### Searching point defects in crystals that contain titanium for a target substitution energy

Among 14 point defects in crystals that contain titanium, we look for a crystal whose substitution energy equals 7.18 eV within 0.40 eV. Each candidate is calculated in turn with r2SCAN+D3(BJ)-ATM in the unnamed code. We collect the change in volume per atom of the candidates, taken from earlier calculations, in the following table.

| candidate | crystal structure | defect | change in volume (%) |
|---|---|---|---|
| Sr3Ti2O7 | I4/mmm | Bi-doped, cell of 48 atoms | 3.4 |
| TiN | rock salt | Ba-doped, cell of 54 atoms | 4.1 |
| Ti5C2N3 | C2/m | O-doped, cell of 30 atoms | -0.2 |
| TiTe2 | CdI2 type | Sb-doped, cell of 27 atoms | 3.1 |
| SrTiO3 | I4/mcm | Mg-doped, cell of 40 atoms | 1.1 |
| ZrHf2TiO8 | P-42m | Ta-doped, cell of 48 atoms | -0.4 |
| Ti2GaC | P6_3/mmc | N-doped, cell of 32 atoms | -0.7 |
| Hf3TiO8 | P-43m | Y-doped, cell of 48 atoms | 1.8 |
| TiO2 | Pnma | P-doped, cell of 24 atoms | 5.3 |
| TiTaCN | R3m | Sb-doped, cell of 28 atoms | 1.8 |
| TiAl3 | Cu3Au type | Nb-doped, cell of 32 atoms | 0.2 |
| TiZnO3 | R-3 | Ag-doped, cell of 40 atoms | 1.7 |
| TiSe2 | CdI2 type | Au-doped, cell of 27 atoms | 0.5 |
| ZrTiSe2S2 | P3m1 | Br-doped, cell of 24 atoms | 1.7 |

For point defects in crystals that contain titanium, earlier results link a larger change in volume per atom to a higher substitution energy in most cases, which directs the search. We start with N-doped Ti2GaC, whose substitution energy comes out at -2.13 eV. Being below the target, this points to a crystal with a larger change in volume per atom, and Sb-doped TiTe2, at 3.1 %, yields 2.79 eV. The value falls short of the target, and we choose P-doped TiO2, whose change in volume per atom is larger at 5.3 %. It gives 6.94 eV. This crystal meets the requirement, and no further candidates need checking.